The goal is a density of states near the Fermi level of 0.478 states/eV per atom, within 0.010 states/eV per atom. We test 11 crystals that contain sulfur one by one, using LDA in Elk 10.4.9. Before these calculations, all structures had been relaxed with rev-vdW-DF2. For each candidate, the known mean atomic mass is given below.

```
candidate,mean atomic mass (u)
NbWSe2S2 (P3m1),83
MoS2 (CdI2 type),53
HfReSe2S2 (P-6m2),98
ZrReSe2S2 (P-6m2),83
Ga2Ge2S5 (P-3m1),49
ReWSe2S2 (P-6m2),99
TaCrS4 (P-6m2),60
PtMoS4 (P2/m),70
TiS2 (CdI2 type),37
TaWS4 (P-6m2),82
TaMoS4 (P-6m2),68
```

In earlier results for crystals that contain sulfur, a higher density of states near the Fermi level mostly comes with a higher mean atomic mass. Candidates are chosen with this in mind.

A first calculation, for HfReSe2S2, gives 0.430 states/eV per atom. Since the value is too low, we try ReWSe2S2. Its mean atomic mass of 99 u is higher. The result is 0.478 states/eV per atom. It meets the target within the tolerance. The search ends after two runs.